The aim here is to find the biaxial strain in the (0001) plane at which LaGaO3 (R-3c) has a mean nearest-neighbour distance of 2.0956 Å, to within 0.0020 Å. The runs were done with r2SCAN in the unnamed plane-wave code. Calculations are available only at the following settings: 0, +1.2, +2.4 and +3.6 %.

Starting from 0 %, the first result is 2.0656 Å. The value so far is too low. Since stretching a crystal usually moves its atoms apart, the next setting to try is +1.2 %, which gives 2.0798 Å.

From the last two runs, a linear estimate places the target at about +2.5 %. At +2.4 %, the closest available setting, the result is 2.0945 Å. This is within the tolerance of the target, so the search stops here after three runs.